The task: find one of 11 crystals that contain gallium whose Young's modulus is 236.4 GPa, within 6.0 GPa. We calculate candidates one by one with PBEsol in VASP 6.6.1.

Earlier work gives us the formation energy for all candidates. The table collects them.

\begin{tabular}{lrr}
\hline
candidate & structure & formation energy (eV/atom) \\
\hline
LuScGa2O6 & P-3m1 & -2.846 \\
Ga4InP5 & I-4 & -0.358 \\
AlGaSbAs & I2\_12\_12\_1 & -0.226 \\
Ga4In2Sb3As3 & P3m1 & -0.165 \\
Al2GaIn2As5 & R3m & -0.289 \\
Sc3GaH12 & R-3m & -0.034 \\
Al3GaBiSb3 & Pmm2 & -0.051 \\
ScAl2GaN4 & P-42m & -1.260 \\
Ga2InN3 & P3m1 & -0.352 \\
Ga4BiSb3 & Pmm2 & -0.073 \\
VGaO4 & Cmmm & -2.129 \\
\hline
\end{tabular}

Among crystals that contain gallium, a higher formation energy mostly goes with a lower Young's modulus, as earlier results show. This guides our next pick.

The search begins with ScAl2GaN4, at a Young's modulus of 202.1 GPa. The value falls short. We choose VGaO4, whose formation energy of -2.129 eV/atom is lower. The calculation yields 239.9 GPa. So this crystal is the one we want. The search ends.